**The biaxial strain in the (110) plane at which TiRh (P4/mmm) reaches a given mean nearest-neighbour distance**

To find the biaxial strain in the (110) plane at which TiRh (P4/mmm) has a mean nearest-neighbour distance of 2.59 Å (within 0.01 Å), calculations were run with revTPSS using VASP. Within this data set, results can only be looked up at -3, -2, -1 and 0 %.

The first setting tried is 0 %, and the result is 2.67 Å. The value so far is too high. Since stretching a crystal usually moves its atoms apart, the next run uses -2 %, which gives 2.62 Å. Drawing a straight line through the last two results puts the target near -3.2 %. The closest setting that can be used is -3 %, and it gives 2.59 Å. That lies close enough to the target of 2.59 Å, so no further runs are needed.